Picking a crystal by its mean nearest-neighbour distance: a look at crystals that contain bismuth

Among 10 crystals that contain bismuth, we calculate the mean nearest-neighbour distance of one candidate at a time with PBE in Quantum ESPRESSO, looking for one within 0.05 Å of 2.36 Å.

The mean atomic mass of every candidate is already known:

```
candidate	mean atomic mass (u)
NiBi4 (P4/nbm)	178.92
Y2AlBiO6 (Fm-3m)	50.98
AgBi3 (Cu3Au type)	183.70
CuBiS2 (Pnma)	84.16
TlBiSeS (C2/m)	131.10
Mg2Bi (I4/mmm)	85.86
TiBiO3 (R3m)	60.97
Ca3BiN (Pm-3m)	68.64
Sr2AlCdBi4 (I-4m2)	143.82
In2Ni2Bi (P3m1)	111.20
```

The choice is guided by a pattern seen earlier in crystals that contain bismuth. Those whose mean atomic mass is higher mostly have a larger mean nearest-neighbour distance. First up is In2Ni2Bi, and its mean nearest-neighbour distance is 2.70 Å. The result is above the target, so we turn to a crystal with a lower mean atomic mass, namely CuBiS2 (84.16 u), which gives 2.39 Å. The answer is CuBiS2, at 2.39 Å, found in two runs.